### Picking out one of the crystals that contain zirconium by its effective hole mass

Among 9 crystals that contain zirconium, we look for one with an effective hole mass of 2.35 mₑ, within 0.08 mₑ. We calculate candidates one by one with r2SCAN in Quantum ESPRESSO. The structures come from an earlier relaxation with PBE.

We already know the band gap of each candidate from previous calculations. The values are as follows.

```
candidate  structure  band gap (eV)
ZrHf3O8           P1            4.2
Y4ZrHfO10       Amm2            4.7
ZrHfTi2O8       Cmm2            2.8
ZrSiC2            Cm            0.5
ZrSO          P4/nmm            1.2
ZrHfSi2O8       Cmm2            3.3
ZrTiS4        P4/nbm            0.6
ZrHfTi2S8       Cmm2            0.3
Zr3HfS8        P-4m2            1.2
```

Earlier results on crystals that contain zirconium point to a trend: where the band gap is larger, the effective hole mass is mostly larger. This trend guides the choice.

The first candidate is ZrHf3O8. It gives 2.52 mₑ.

The value is too high. Next comes ZrHfSi2O8, whose band gap of 3.3 eV is smaller, and it gives 2.30 mₑ.

After two runs, ZrHfSi2O8 reaches 2.30 mₑ and meets the target.